Exercise: which of 11 crystals that contain tantalum has a volume per atom of 10.9 Å³, within 0.6 Å³? The volume per atom is calculated one candidate at a time with PBE in VASP 6.6.1. Each candidate's mean atomic mass, known in advance, is given below.

```
candidate   structure  mean atomic mass (u)
TaTl           P6/mmm                192.66
ZrTa3N4         P-6m2                 86.26
Hf2TaN2        P6/mmm                113.19
TaGe3      Cu3Au type                 99.71
Hf4Ta            Pmmm                178.98
TaPbO4             P2                 75.36
TiTaAlWC4          P1                 60.96
TaBr5              P1                 96.75
Ta3N            P-3m1                139.21
Zr2TaGe2        P-3m1                101.73
Ta5Ru          P4/mmm                167.64
```

Among crystals that contain tantalum, a higher mean atomic mass mostly goes with a larger volume per atom, according to earlier results. The search uses this rule. For Hf4Ta, the first candidate, the calculation gives 25.1 Å³. The value exceeds the target, so the choice moves to a lower mean atomic mass. Hf2TaN2 (113.19 u) gives 15.2 Å³. A straight line through the last two results puts the target at a mean atomic mass of about 84.61 u. Of the remaining candidates, ZrTa3N4 comes nearest (86.26 u). It gives 11.3 Å³. The result for ZrTa3N4, 11.3 Å³, satisfies the condition. The search ends after three runs.